We look for the share of P replaced by C at which the volume per atom of MoP (WC type) equals 11.5 Å³, allowing a tolerance of 0.2 Å³. The answer comes from calculations with PET-OMAD-S in UPET 0.3.1. The runs were limited to 0, 33.3, 66.7 and 100 %, and any answer has to be chosen from among these settings.

A first calculation at 0 % yields 14.1 Å³.

The search began at one boundary of the settings, where the value proved too high. Moving to the only side left, it tries 66.7 % and finds 11.6 Å³. This is close enough to 11.5 Å³ to stop, after two runs in total.